In3Cu4Sn (Pmm2): density controlled by strain along [100] under uniaxial stress

For In3Cu4Sn (Pmm2), the strain along [100] under uniaxial stress is sought at which the density comes to 8.484 g/cm³ (within 0.006 g/cm³). The runs use PBEsol in SIESTA 5.4.2. The accessible settings are limited to -2, -1, 0, +1 and +2 %.

The search starts at 0 %, which gives 8.451 g/cm³.

The result so far is too low. As stretching a crystal usually lowers its density, the search moves to -1 %, which yields 8.483 g/cm³. This matches the target of 8.484 g/cm³ within the tolerance, so the search ends after two runs.